How to set the biaxial strain in the (100) plane so that Sc3Ga2N5 (C2/m) reaches a chosen volume per atom

To find the biaxial strain in the (100) plane that brings the volume per atom of Sc3Ga2N5 (C2/m) to 10.07 Å³ (within 0.02 Å³), I ran a series of PET-OMAD-S+D3(BJ) calculations with UPET. Only the following settings are available for the runs: -2.25, -1.5, -0.75 and 0 %.

Starting at 0 %, the run gives 10.27 Å³. The value so far is too high. Since stretching a crystal usually gives it more volume, the next setting to try is -1.5 %, and that gives 10.06 Å³. That is within the tolerance, so the search stops here. Between the runs, 10.07 Å³ itself would be hit at around -1.429 %.